### Finding the strain along [100] under uniaxial stress at which Mo4Se5S3 (Pm) reaches a target volume per atom

For Mo4Se5S3 (Pm), we look for the strain along [100] under uniaxial stress that brings the volume per atom to 18.830 Å³, allowing a deviation of 0.010 Å³, and we do so by running PBE+D3(BJ) calculations in VASP 6.6.1. In answering this, we are restricted to the settings at which a run can be made, namely -1, -0.5, 0, +0.5 and +1 %.

Starting at 0 %, we obtain 18.883 Å³. So far the result is too high. Physics tells us that stretching a crystal usually gives it more volume, and following that hint we move to −0.5 %, where the value comes out at 18.824 Å³. That falls within the tolerance, so no further runs are needed, and the search is complete after two runs.